Which of 9 crystals that contain aluminium has a band gap of 0.42 eV, within 0.06 eV? To find out, we run LDA calculations in Elk, one candidate per run. Just so it's clear where the structures come from, they had been relaxed with PBEsol beforehand, not with the method used for these values.

Already known for each candidate is its mean atomic mass, shown below.

| candidate | mean atomic mass (u) |
|---|---|
| Al2NiCu (Heusler) | 44.1 |
| Al2GaP3 (I-4m2) | 36.1 |
| ScAlN2 (Pmc2_1) | 25.0 |
| AlInAs2 (R3m) | 72.9 |
| Al4SbAs2P (P-42m) | 51.3 |
| TiAl2Ru (F-43m) | 50.7 |
| AlGaIn2O6 (R3) | 42.2 |
| Al3As2P (I-4m2) | 43.6 |
| AlInBiAs (Pmm2) | 106.4 |

Going by earlier results for crystals that contain aluminium, those whose mean atomic mass is higher mostly have a band gap that is smaller. That steers the next pick.

The first candidate is Al2GaP3, and it gives 1.46 eV.

That is too high, so a crystal with a higher mean atomic mass comes next: AlInAs2, with a mean atomic mass of 72.9 u. It gives 0.38 eV.

Here we have it: this crystal is the one we wanted.